# Finding the biaxial strain in the (0001) plane at which Li2ZrTeO6 (R3) reaches a target band gap

Using the unnamed code with r2SCAN+D3(BJ)-ATM+SOC, the search determines the biaxial strain in the (0001) plane at which the band gap of Li2ZrTeO6 (R3) equals 3.749 eV, within a tolerance of 0.008 eV. Calculations are limited to a fixed set of settings, namely -1.6, -0.8, 0, +0.8 and +1.6 %.

Starting at +1.6 %, the workflow obtains 3.713 eV. With the starting setting at the edge of what is available and its result below the target, the search can only proceed in one direction. It moves to +0.8 %, where the calculation returns 3.752 eV.

This result lies within the tolerance around the target of 3.749 eV, so the search stops here after two runs. An interpolation between the calculated points places the exact value of 3.749 eV at about +0.862 %.